## Data on crystals that contain arsenic: selection by maximum zone-centre phonon frequency without LO shift

A crystal with a maximum zone-centre phonon frequency without LO shift of 332.68 cm⁻¹, to within 4.00 cm⁻¹, is to be found among 13 crystals that contain arsenic. Each candidate is calculated in turn with GFN1-xTB in tblite.

Listed below, for each candidate, is the bulk modulus as obtained in earlier calculations.

| candidate | structure | bulk modulus (GPa) |
|---|---|---|
| B3AsN2 | Cm | 162.41 |
| Ga6As5N | P3m1 | 60.92 |
| In4As3P | R3m | 55.93 |
| AlIn6As3P4 | R3m | 60.92 |
| Al5AsP3N | Imm2 | 72.24 |
| Al4As3P | R3m | 67.83 |
| Al2GaAs3 | Imm2 | 62.91 |
| In3AsP2 | Cm | 62.22 |
| AlGa4As4P | R3m | 59.15 |
| Al6SbAsP4 | C222 | 69.07 |
| In5As2P3 | R3m | 61.22 |
| Al5Ga2As7 | C2 | 63.81 |
| Al3AsP2 | Cm | 69.43 |

Earlier results for crystals that contain arsenic show that those with a higher bulk modulus mostly have a higher maximum zone-centre phonon frequency without LO shift. This was used to guide the choice of candidates. For the first candidate, Al6SbAsP4, a value of 405.68 cm⁻¹ is found. Since the value is too high, a candidate with a lower bulk modulus is chosen. AlGa4As4P (59.15 GPa) gives 338.96 cm⁻¹. A straight line through the last two results puts the target at a bulk modulus of about 58.22 GPa. Of the remaining candidates, In4As3P comes closest (55.93 GPa), and it gives 335.35 cm⁻¹. The target 332.68 cm⁻¹ is thereby met, so this crystal was taken as the one looked for.